Here we're looking for the biaxial strain in the (0001) plane that gives Ti2Ga (P6_3/mmc) a density of states near the Fermi level of 0.952 states/eV per atom, within 0.020 states/eV per atom. The calculations are done with PBE+SOC in FLEUR. Before any of this, the crystal structures were relaxed using PBEsol. We can only run it at -4.5, -3, -1.5 and 0 %, so those are the settings to pick from.

At 0 %, the result is 1.148 states/eV per atom. Here the first run already used the outermost setting and landed too high. With only one side left to try, we take −1.5 %, and the result is 1.079 states/eV per atom. A linear estimate based on the last two runs says about −4.3 %. The nearest setting we have is −4.5 %, giving 0.916 states/eV per atom. The target lies between the results at −4.5 % and −1.5 %, so we try −3 %, which sits between them. It gives 0.998 states/eV per atom. We end up between −4.5 % and −3 %, two adjacent settings whose results straddle 0.952 states/eV per atom. Neither is close enough. If we pick the nearer, that's −4.5 % at 0.916 states/eV per atom, and a straight line between the two results crosses the target at around −3.8 %.